Task: tune the share of Cs replaced by Rb until CsCl (CsCl type) has a mean nearest-neighbour distance of 3.44 Å, within 0.01 Å. All runs are PET-OMAD-S in UPET. The available settings are limited to 0, 33.3, 66.7 and 100 %, and the answer must be sought among these.

The first run, at 0 %, gives 3.52 Å. Since the first run already used an extreme setting and its value was too high, the search can only move one way. 66.7 % is next and gives 3.38 Å. The linear estimate says about 38 %. We ran the nearest available setting, 33.3 %, and got 3.44 Å. That matches 3.44 Å within the tolerance. Search finished.